This section determines the strain along [010] under uniaxial stress for which the density of Zr2HfNb2N5 (Cm) is 9.09 g/cm³ within 0.01 g/cm³. All runs use PBEsol in Quantum ESPRESSO. Runs are available at -3, -1.5, 0, +1.5 and +3 % and at no intermediate or further settings.

The first run, at +3 %, gives 9.03 g/cm³.

Because stretching a crystal usually lowers its density, a value that is too low indicates which side to search. The next setting was +1.5 %, and the result was 9.08 g/cm³.

The result is within the tolerance, which ends the search. In total, two runs were needed.